**Tuning the band gap of W2SeS3 (P-3m1) by biaxial strain in the (0001) plane**

For W2SeS3 (P-3m1), I need the biaxial strain in the (0001) plane that brings the band gap to 0.643 eV, within 0.020 eV. The runs use vdW-DF-C09 in SIESTA 5.4.2. All structures had been relaxed with PBE+D3(BJ) first. Only -1.2, 0, +1.2 and +2.4 % can be computed, so I stay with those.

I begin with 0 % and get 0.696 eV.
The result is too high. With only one point I do not know which way to move, so I run +2.4 %: 0.591 eV.
From a straight line through the last two runs: about +1.2 %. Next run at +1.2 %, the closest I can use. Result: 0.681 eV.
The results for +1.2 % and +2.4 % lie on either side of 0.643 eV, and these two settings are neighbours. Both are outside the tolerance, so the search stops here. +1.2 % comes closest, with 0.681 eV. A linear estimate gives +1.7 % for the target.